The question is at which strain along [100] under uniaxial stress the band gap of LaYAl2O6 (Imm2) reaches 6.025 eV, within 0.002 eV. This can be answered with calculations using HSE06@PBE in GPAW. For the structures themselves, a relaxation with r2SCAN was done first, and these calculations start from it. Of all the settings one might want, only -1.6, -0.8, 0, +0.8 and +1.6 % can actually be computed.

I started at 0 %, which gives 6.001 eV.

Too low so far. To see which way the value moves, a second run at +0.8 % is needed, and it gives 5.945 eV.

The direction was wrong. Going the other way, to -0.8 %, the result is 6.021 eV.

The change was in the right direction, only too small. Continuing to -1.6 % gives 6.026 eV.

That falls within the tolerance around the target, which ends the search.